## Picking a crystal with a given effective hole mass from crystals of 5 elements

Using r2SCAN+D3(BJ) in the unnamed code, we calculate the effective hole mass of 16 crystals of 5 elements one by one until one comes within 0.100 mₑ of 1.202 mₑ.

We start from the minimum direct gap of the candidates, which earlier calculations have already provided.

```
candidate,structure,minimum direct gap (eV)
PTeH2C8F3,P-1,1.294
ZnAl3GaCdO8,R3m,3.593
H2C9S2N2Cl2,P-1,1.419
HgH4C3NCl2,P-1,3.053
H3C4S2NO,P-1,1.363
H3Se2C4NO,P-1,0.875
ZnGa2CdCu2S6,P1,0.883
SnH20Se2C8Cl4,P2_1/c,3.075
H9C12S2NO,P2_1/c,2.856
AlGa2In3Se3S3,Cm,1.284
HgH4C3Br2N,P-1,2.922
H2C9S2I2N2,P-1,1.609
Cu2Bi2SeSO2,P4mm,0.873
PH2C8SF3,P-1,1.846
PH2SeC8F3,P-1,1.677
Au2C2SN2O,Pm,2.209
```

The choice is guided by a trend seen in earlier results for crystals of 5 elements: the ones with a larger minimum direct gap mostly have a larger effective hole mass.

Starting with Cu2Bi2SeSO2, we get 0.647 mₑ. To bring the value up, we choose a crystal with a larger minimum direct gap, namely H2C9S2N2Cl2 (1.419 eV). The result is 1.108 mₑ. This crystal meets the target of 1.202 mₑ within the tolerance, and the search ends.